**AlInHgTe4 (I-4): density as a function of strain along [110] under uniaxial stress**

Which strain along [110] under uniaxial stress gives AlInHgTe4 (I-4) a density of 6.15 g/cm³? The tolerance is 0.01 g/cm³. Runs with PBEsol in GPAW 26.7.0 settle this. Runs are available only at the following settings: -1.2, 0, +1.2 and +2.4 %.

The first run, at -1.2 %, gives 6.23 g/cm³. The value so far is too high. It is known that stretching a crystal usually lowers its density. The next setting is chosen on the side this points to. That setting is +1.2 %. It gives 6.15 g/cm³. The tolerance is met. The search is complete after two runs.